The question was which of 13 crystals of space group P3m1 had a band gap of 2.745 eV, within 0.100 eV. The band gap was calculated with TASK in GPAW 26.7.0, one candidate at a time. The calculations started from structures that had already been relaxed with PBEsol. The table below lists the mean atomic mass of the candidates, which was known before the search began.

| candidate | mean atomic mass (u) |
|---|---|
| Zn2Cd2SeS3 | 66.3 |
| NaLiS2 | 23.5 |
| YAl7N8 | 24.4 |
| Cd2SeS | 84.0 |
| MgZnSe2 | 61.9 |
| Be2CdHgS4 | 57.4 |
| MgSiSbN | 47.0 |
| Sc2GaN3 | 33.6 |
| CdHgTeS | 118.2 |
| MgCdSeS | 61.9 |
| HgCdSe2 | 117.7 |
| Si5Ge4Sn3 | 65.6 |
| Zn2Cd2TeSe3 | 90.0 |

Earlier results for crystals of space group P3m1 had shown that those with a higher mean atomic mass mostly had a smaller band gap, and this guided the choice.

For MgZnSe2, the first candidate, the band gap was 3.433 eV. This was too high, so a crystal with a higher mean atomic mass was taken next: Cd2SeS, whose mean atomic mass was 84.0 u. It gave 2.244 eV. A straight line through the last two results put the target at a mean atomic mass of about 74.7 u. Of the candidates left, Zn2Cd2SeS3 came nearest, at 66.3 u, and it gave 2.732 eV. With this, the crystal in question had been found, and the search concluded.